**Tuning the mean nearest-neighbour distance of Zn3PbTe2Se2 (Cm) through the biaxial strain in the (010) plane**

I ask at which biaxial strain in the (010) plane the mean nearest-neighbour distance of Zn3PbTe2Se2 (Cm) reaches 2.556 Å, within 0.002 Å, and answer this with SevenNet-l3i5+D3(BJ) calculations in SevenNet. The settings available to me were -2.4, -1.2, 0, +1.2 and +2.4 %, and I have no results in between.

The initial run at 0 % gives a value of 2.571 Å.

At this point my result was too high. It is known that stretching a crystal usually moves its atoms apart, so the next setting I chose was −2.4 %, and it yielded 2.556 Å.

This matches the target of 2.556 Å within the tolerance, so I stopped the search after two runs.